Calculations with r2SCAN, run in VASP, are used to find the biaxial strain in the (001) plane at which Ge3SnTe4 (Cm) has a density of 6.085 g/cm³ to within 0.004 g/cm³. The choice of setting is confined to -1.5, -1, -0.5 and 0 %.

At 0 %, the first result is 6.014 g/cm³. Because stretching a crystal usually lowers its density, a value that is too low points towards −1 %. That setting yields 6.083 g/cm³. That is close enough to 6.085 g/cm³, and the search finishes here.